Searching crystals that contain germanium for a wanted minimum direct gap

In this exercise, the minimum direct gap of 13 crystals that contain germanium is calculated one at a time with PBE in Quantum ESPRESSO 7.5 until one comes within 0.20 eV of 1.30 eV. Before these calculations, the structures had been relaxed with another method, LDA. For every candidate, the mean atomic mass is already available:

```
candidate     structure  mean atomic mass (u)
SiGeO4             P2_1                    27
YTaGe2O6          Fm-3m                    51
ZnGeN2           Pna2_1                    42
GeSnO4           Pmn2_1                    43
TiGeO4           Pmn2_1                    31
Cs2Ge2Br3Cl3         Cm                    76
Si2GeN4              Pm                    26
SiGe9               R3m                    68
Zn4Si3GeSb8         P-4                    87
Si3GeO8            P3m1                    24
Sc2GeTe2Se2        Imm2                    82
MgZnGe2O6            R3                    33
Zn4Si3GeN8          P-4                    33
```

The choice is guided by earlier results for crystals that contain germanium, where a smaller minimum direct gap is mostly found together with a higher mean atomic mass.

The first candidate is Si2GeN4, with a minimum direct gap of 3.93 eV. That is too high, so the next candidate should have a higher mean atomic mass: SiGe9, with 68 u. It gives 0.34 eV. A straight line through the last two results puts the target at a mean atomic mass of about 57 u. Among the candidates left, YTaGe2O6 comes nearest (51 u), and it gives 1.46 eV. Since the result lies within the tolerance, the search is over and this crystal is the one sought.